**Matching a target net spin moment per atom outside the frozen 4f shells within a set of crystals that contain iron**

Here we search for a net spin moment per atom outside the frozen 4f shells of 1.398 μB, within 0.060 μB, among 9 crystals that contain iron. Candidates are calculated one at a time with PBE in VASP 6.6.1.

We start from the volume per atom of each candidate, which earlier calculations provide. The values are collected below.

```
candidate,volume per atom (Å³)
Er2Fe8Co13B6 (Fm-3m),10.61
Nd2Fe4Cu2P5 (I4/mmm),14.81
RbErFeSe3 (Cmcm),28.74
DyZn8Fe4 (Fmmm),14.81
SmScFe4Si4 (Pma2),14.11
NdFe10Re2 (Immm),13.39
Nd9FeMo4 (P6_3/mmc),26.22
PrMn4Fe2Ge6 (Cmm2),14.77
DyHoFeSn2 (C2/m),23.79
```

To choose the next candidate, we use a trend seen in earlier results for crystals that contain iron: those with a larger volume per atom mostly have a smaller net spin moment per atom outside the frozen 4f shells. Our first run is for DyZn8Fe4, which gives 0.000 μB. The value is too low, so we choose NdFe10Re2, which has a smaller volume per atom of 13.39 Å³. The calculation gives 1.494 μB. A linear estimate gives a volume per atom of about 13.48 Å³ for the target. The nearest remaining candidate is SmScFe4Si4 (14.11 Å³), which gives 0.002 μB. This is where the search stops without a match. Going by the results so far and the rule we used to pick candidates, the crystal we want should have a volume per atom between 13.39 Å³ and 14.11 Å³. None of the untried candidates falls in that window. The closest we got was NdFe10Re2, with 1.494 μB.